To find out at which biaxial strain in the (001) plane the strain normal to the plane of TiH2 (I4/mmm) equals 3.042 % within 0.300 %, a series of PBEsol runs was made in VASP. The available runs cover -1.6, -0.8, +0.8 and +1.6 %, and nothing in between or beyond.

A first calculation at +1.6 % comes out at -2.086 %. So far the result is too low. We know that a crystal that is stretched in a plane usually gets thinner across it, so the search moves to +0.8 %. That run gives -1.115 %. Since the last step helped but not enough, we push on to -0.8 %, which gives 1.322 %. The last two points, joined by a straight line, hit the target at about -1.93 %. At -1.6 %, the nearest setting on offer, the result is 2.999 %. This lands within the tolerance around the target of 3.042 %, so no further runs are needed.